The task is to find which of 10 crystals that contain lithium has a density of 3.711 g/cm³, within 0.200 g/cm³. We calculate the density for one candidate at a time with r2SCAN in GPAW. The following table gives the known mean atomic mass for each candidate.

<table>
<tr><th>candidate</th><th>structure</th><th>mean atomic mass (u)</th></tr>
<tr><td>LiPSe2</td><td>C2/m</td><td>49.0</td></tr>
<tr><td>LiInTe2</td><td>I-42d</td><td>94.2</td></tr>
<tr><td>Li2PtCl6</td><td>Fm-3m</td><td>46.9</td></tr>
<tr><td>Na2LiAlF6</td><td>Fm-3m</td><td>19.4</td></tr>
<tr><td>LiBe2Ge2</td><td>P4/nmm</td><td>34.0</td></tr>
<tr><td>Li2AgBi</td><td>F-43m</td><td>82.7</td></tr>
<tr><td>Li3TlTe2Se</td><td>P4/mmm</td><td>79.9</td></tr>
<tr><td>LiAlTe2</td><td>P3m1</td><td>72.3</td></tr>
<tr><td>Li2CuPb</td><td>F-43m</td><td>71.2</td></tr>
<tr><td>NaLi7</td><td>Im-3m</td><td>8.9</td></tr>
</table>

Earlier results for crystals that contain lithium show that those with a higher mean atomic mass mostly have a higher density. We use this to guide the choice. Our first candidate, Li2AgBi, gives a density of 6.985 g/cm³. That is too high, so we move to a crystal with a lower mean atomic mass: LiBe2Ge2, at 34.0 u. It gives 3.900 g/cm³. This crystal meets the target of 3.711 g/cm³ within the tolerance, so we stop after two runs.